## The electron affinity of MgSnP2S6 (single layer) as a function of biaxial strain in its plane

The goal is an electron affinity of 3.55 eV for MgSnP2S6 (single layer), within 0.01 eV. We vary the biaxial strain in its plane and calculate with HSE06@PBE in GPAW. Before these calculations, all structures had been relaxed with r2SCAN. Calculations are available only at -1.6, -0.8, 0, +0.8 and +1.6 %.

The first run, at -0.8 %, gives 3.46 eV.

The value lies below the target. A second run, at +0.8 %, gives 3.54 eV and shows the direction. The tolerance is met, and the search ends here.